**CoSi (P2_13): strain along [111] under uniaxial stress required for a target density**

The question is at which strain along [111] under uniaxial stress the density of CoSi (P2_13) reaches 6.694 g/cm³, within 0.005 g/cm³. Calculations with MACE-MPA-0 in MACE answer it. Calculations are available only at -1, 0, +1 and +2 %.

The initial run at 0 % yields 6.728 g/cm³. The result is too high, and because stretching a crystal usually lowers its density, the search moves to +2 %, where the value is 6.666 g/cm³.

A linear estimate from the last two runs puts the target near +1.1 %. The closest setting available is +1 %, which gives 6.697 g/cm³. With this value inside the tolerance, no further runs are needed.

The runs described above are listed below in the order in which they were made.

| strain (%) | density (g/cm³) |
|---|---|
| 0 | 6.728 |
| 2 | 6.666 |
| 1 | 6.697 |